**Finding a set lattice thermal conductivity at 300 K among crystals of space group Imm2 that contain phosphorus**

Which of 15 crystals of space group Imm2 that contain phosphorus has a lattice thermal conductivity at 300 K of 8.9 W/(m K), within 2.0 W/(m K)? Runs with PBEsol in VASP test one candidate at a time. Earlier calculations give the Debye temperature of each candidate. The table lists them.

```
candidate	elastic Debye temperature (K)
Al5As4P	403.4
In3Sb2P	218.8
Al2BP3	631.9
In5As4P	247.2
Ga3Sb2P	296.5
CuSi2P3	522.3
AgSi2P3	413.9
GaInBP3	436.6
Al3AsP2	469.4
Al3AsPN	505.3
AuSi2P3	376.5
Ga5As4P	350.1
AlGa2P2N	499.8
AlGa2AsP2	413.1
B3SbAsP	647.3
```

For crystals of space group Imm2 that contain phosphorus, earlier results link Debye temperature and lattice thermal conductivity at 300 K. A higher Debye temperature mostly comes with a higher lattice thermal conductivity at 300 K. The choice below follows this.

The first candidate, AlGa2AsP2, gives 36.3 W/(m K). Too high. So the next candidate has a lower Debye temperature. This is Ga5As4P, at 350.1 K. Result: 27.6 W/(m K). Above the target. Next candidate: Ga3Sb2P, with a lower Debye temperature of 296.5 K. Result: 17.8 W/(m K). A straight line through the last two results puts the target at a Debye temperature of about 247.8 K. Of the candidates left, In5As4P comes nearest with 247.2 K, and it gives 20.6 W/(m K). The result of In5As4P contradicts the rule of thumb. It lies further from the target. The Debye temperature is not the only factor. The search goes on. To bring the value down, the search moves to a lower Debye temperature and takes In3Sb2P (218.8 K), which gives 10.0 W/(m K). This crystal is the one sought. The search ends.